Among 12 crystals that contain aluminium, one with a density within 0.20 g/cm³ of 3.79 g/cm³ is sought. Calculations with r2SCAN in VASP are run for one candidate at a time.

Already available for all candidates is the mean atomic mass, given in this table.

| candidate | mean atomic mass (u) |
|---|---|
| AlRh2 (I4/mmm) | 77.60 |
| Sc3Al3GaBN8 (Pm) | 25.53 |
| Zr4Al3 (P6/mmm) | 63.69 |
| Al2In2AsN3 (P3m1) | 50.07 |
| Al2SbP (P-4m2) | 51.67 |
| AlGa3SbAs3 (Pmm2) | 72.83 |
| ScAlO3 (R-3) | 23.99 |
| Al4RuOs (P2_1/c) | 66.54 |
| Al4CoPd4 (Cm) | 65.84 |
| AlAgO2 (P6_3/mmc) | 41.71 |
| ZrAl3 (I4/mmm) | 43.04 |
| Al2TeS (Fmmm) | 53.41 |

The choice of candidates follows a pattern seen in earlier results for crystals that contain aluminium: a higher mean atomic mass mostly comes with a higher density.

1. The first candidate is AlAgO2, and its density comes out as 6.30 g/cm³.
2. That is too high, so a crystal with a lower mean atomic mass comes next: ScAlO3, with 23.99 u. It gives 3.96 g/cm³.

The search ends here, since this crystal meets the target of 3.79 g/cm³.